**Finding the strain along [110] under uniaxial stress at which AlGa4Co5 (P4/mmm) reaches a chosen volume per atom**

The aim here is to find the strain along [110] under uniaxial stress at which the volume per atom of AlGa4Co5 (P4/mmm) reaches 11.44 Å³, within 0.01 Å³. This is done with calculations using r2SCAN+rVV10 in the unnamed code. No settings other than -1.5, -0.75, 0, +0.75 and +1.5 % can be used in the calculations.

Starting at 0 %, the calculated value is 11.35 Å³. The current result is too low. From physics it is known that stretching a crystal usually gives it more volume. Following this, the next run used +1.5 % and gave 11.44 Å³. This result is close enough to the target of 11.44 Å³, and the search stops after two runs.